Calculations with PBEsol in the unnamed plane-wave code were used to determine at which biaxial strain in the (0001) plane the band gap of Y2O3 (P-3m1) came to 3.973 eV, within 0.008 eV. Runs were possible at 0, +0.8, +1.6 and +2.4 % and at no intermediate or further settings.

The search began at +1.6 %, which gave 4.024 eV. The value was too high. Since one run alone did not show which way to go, a second run followed at +2.4 %, giving 3.970 eV.

This met the target within the tolerance, which concluded the search. An interpolation between the runs placed exactly 3.973 eV at about +2.356 %.